Question: at which biaxial strain in the (0001) plane does the in-plane stress of Cr3C2N (P-62m) reach 8.1 GPa, within 0.9 GPa? We answer it with calculations using PET-MAD-S 1.6 in UPET. The available settings are -1.6, -0.8, +0.8 and +1.6 %. There are no runs at any other setting.

First run, at +0.8 %: 4.2 GPa. The value so far is too low. Since more stretching needs more tensile stress, the next setting to try is +1.6 %, on the side that this points to. It gives 8.6 GPa. That meets the target of 8.1 GPa within the tolerance, which ends the search.